Among 16 crystals that contain caesium, we look for one whose band gap equals 0.926 eV within 0.200 eV. GPAW calculates the band gap at the HSE06@PBE level for one candidate at a time. These calculations use structures previously relaxed with r2SCAN.

The mean atomic mass is known beforehand for each candidate:

<table>
<tr><th>candidate</th><th>structure</th><th>mean atomic mass (u)</th></tr>
<tr><td>Cs3Cd2PbF9</td><td>P-3m1</td><td>67</td></tr>
<tr><td>Cs3HF2</td><td>Immm</td><td>73</td></tr>
<tr><td>CsGeCl3</td><td>R3m</td><td>62</td></tr>
<tr><td>CsCaCl3</td><td>cubic perovskite</td><td>56</td></tr>
<tr><td>Cs3Bi</td><td>Fm-3m</td><td>152</td></tr>
<tr><td>Cs2Sn2Br3Cl3</td><td>Pmm2</td><td>85</td></tr>
<tr><td>Cs3P2Cl9</td><td>P-3m1</td><td>56</td></tr>
<tr><td>Cs2CdCl4</td><td>I4/mmm</td><td>74</td></tr>
<tr><td>Cs3RbAs4O8</td><td>Pm</td><td>57</td></tr>
<tr><td>CsLiS</td><td>P6_3/mmc</td><td>57</td></tr>
<tr><td>Cs2PtBr6</td><td>Fm-3m</td><td>104</td></tr>
<tr><td>CsGeF3</td><td>R3c</td><td>53</td></tr>
<tr><td>Cs2AgAuBr3Cl3</td><td>Fmm2</td><td>92</td></tr>
<tr><td>CsRb3Ag2Bi2F12</td><td>P-4m2</td><td>63</td></tr>
<tr><td>Cs2NaBiI6</td><td>Fm-3m</td><td>126</td></tr>
<tr><td>CsAg2Br2Cl</td><td>Ama2</td><td>91</td></tr>
</table>

Among crystals that contain caesium, those with a higher mean atomic mass mostly have a smaller band gap, according to earlier results. We use this to choose the next candidate.

The search begins with CsCaCl3. Its band gap comes out at 6.723 eV. The result exceeds the target. We move to a higher mean atomic mass and take Cs3Bi (152 u), which yields 0.824 eV. That result matches the target within the tolerance, and this crystal is the one the search looks for.